Finding a crystal with a wanted volume per atom among crystals of four elements

Using PET-OMat-S in UPET 0.3.1, we will calculate the volume per atom of 11 crystals of four elements one by one until we find one at 13.0 Å³, allowing a deviation of 0.4 Å³.

As a starting point, the known mean atomic mass of every candidate is listed in the table below.

```
candidate           mean atomic mass (u)
ZnCdSn2O4 (Cm)                      59.9
Li2NbSbO6 (R-3)                     32.5
InCoAu2Sn (P3m1)                   137.3
Sc2Al2InN5 (Immm)                   32.9
AlGa2AsN4 (P-4m2)                   37.2
AlCo4CuSe8 (F-43m)                  68.4
VGaSb4O10 (Cm)                      48.0
TaNb2CN2 (Immm)                     67.8
TiCo2WO8 (Amm2)                     39.8
Mg2ZnHgSe4 (Cm)                     78.8
AlGa3In2N6 (Pm)                     45.8
```

Here a trend helps: among crystals of four elements, a higher mean atomic mass mostly goes with a larger volume per atom, according to earlier results. This guides which candidate to try next. The first candidate is Li2NbSbO6, and its volume per atom comes out as 10.9 Å³. Because the result is too low, we choose AlGa3In2N6, whose mean atomic mass of 45.8 u is higher. Its result is 13.0 Å³. That value is close enough to the target of 13.0 Å³, and this crystal is the one the search was after. It took two runs.